**Finding the biaxial strain in the (001) plane that gives CaCl2 (fluorite) a wanted band gap**

At which biaxial strain in the (001) plane does the band gap of CaCl2 (fluorite) reach 6.23 eV, within 0.01 eV? This is answered with HSE06+D3(BJ) calculations in VASP. Before these calculations, the structures had been relaxed with PBEsol. Possible runs are restricted to the settings 0, +1, +2 and +3 %.

We start at 0 % and obtain 6.28 eV. Next run: +2 %, which gives 6.17 eV. It was chosen because the first run used a setting at one end of the range and gave too high a value, so all remaining candidates lie on one side. A linear estimate through the two latest runs points to about +0.9 %. Taking the nearest setting, +1 %, we obtain 6.23 eV. With this, the target 6.23 eV is met within the tolerance. The search is complete.